For SiO2 (P4_12_12), a strain normal to the plane of -0.60 % is wanted, within 0.07 %. The biaxial strain in the (001) plane that gives it is found from PET-OMAD-S calculations in UPET 0.3.1. Only the settings -1.5, -0.75, +0.75 and +1.5 % are available for runs.

First, +1.5 % is tried. It gives 0.81 %. Too high a value was returned by the first run. That run had been made at an extreme setting. For this reason the remaining candidates all lie on one side, and +0.75 % is taken next. The result is 0.38 %. A straight line through the last two runs reaches the target at about -0.96 %. The nearest available setting is -0.75 %. It gives -0.35 %. The last two runs are joined by a straight line. It meets the target at about -1.26 %. At -1.5 %, the nearest setting, -0.61 % is found. The target of -0.60 % is therefore reached within the tolerance. The search stops here.